## Tuning the volume per atom of C (diamond) by biaxial strain in the (001) plane

Target: volume per atom of C (diamond) at 5.598 Å³ ± 0.020 Å³. Variable: biaxial strain in the (001) plane. Method PBEsol, program GPAW. Runs are available only at -1.6, -0.8, 0, +0.8 and +1.6 %.

First run at -1.6 % gives 5.443 Å³. Value so far is too low. Since stretching a crystal usually gives it more volume, the next setting is -0.8 %, which gives 5.520 Å³.

Estimate by straight line: +0.01 %. Next run at 0 %: 5.598 Å³. That meets the tolerance. No further runs needed.